**Searching crystals of space group P4/mmm that contain bromine for a chosen effective hole mass**

Among 13 crystals of space group P4/mmm that contain bromine, we want one with an effective hole mass of 0.312 mₑ, give or take 0.040 mₑ. The calculations use PBEsol in Quantum ESPRESSO and treat one candidate per run.

For each candidate, the band gap is already available from earlier calculations. The values are as follows.

```
candidate    band gap (eV)
Tl2IBr               1.474
Na2BrCl              4.449
NaAgBr2              0.803
Sr2CaAsBr3           1.299
CsPbI2Br             1.216
Cs2BrCl              4.707
RbPbI2Br             1.195
SrLi4Se2Br2          2.572
KLiBr2               3.934
BaNa4S2Br2           2.081
CsRbPb2Br6           1.415
K2IBr                4.042
CsPbBrCl2            1.529
```

Earlier results for crystals of space group P4/mmm that contain bromine show that those with a larger band gap mostly have a larger effective hole mass. This guides which candidate to try next.

We start with CsPbI2Br, which gives 0.121 mₑ.

The target lies above this result, so the search continues with BaNa4S2Br2, which has a larger band gap of 2.081 eV. It yields 1.401 mₑ.

From a straight line through the last two points, the target should lie near a band gap of 1.345 eV. Among the remaining candidates, Sr2CaAsBr3 (1.299 eV) is closest, and it yields 0.324 mₑ.

Its result is within the tolerance, so the search stops here with this crystal as the answer.